SiC (zinc blende): the thickness of a hydrogen-capped film with (110) faces at which a target ionisation energy is reached

Sought is the thickness of a hydrogen-capped film with (110) faces at which SiC (zinc blende) has an ionisation energy of 5.079 eV (within 0.006 eV). Calculations with PBEsol in SIESTA 5.4.2 are used for this. The crystal structures had been relaxed with r2SCAN before these calculations. Runs may be carried out at 6.2, 9.2, 12.3 and 15.4 Å, and at no other settings.

First, 6.2 Å is tried. This gives 5.159 eV. Too high a value was returned by the first run, made at an extreme setting. This left settings on a single side, of which 12.3 Å was taken next. It gave 5.056 eV. With the target between the values at 6.2 Å and 12.3 Å, 9.2 Å is chosen. This yields 5.081 eV. With this, the target of 5.079 eV is met within the tolerance, and the search is ended.